This search looks for the biaxial strain in the (110) plane that gives Mn2Co2N (P4/mmm) a maximum atomic spin moment of 1.80 μB, with a tolerance of 0.01 μB. All runs use AM05 in VASP 6.6.1. All calculations use crystal structures relaxed previously with PBEsol. The available settings are limited to -2, -1, 0, +1 and +2 %.

Starting at 0 % gives a value of 1.89 μB.

The value is above the target. To find the direction, a second run is made at -1 %, giving 1.80 μB. The value is close enough to the target, so no further run is needed. The search took two runs.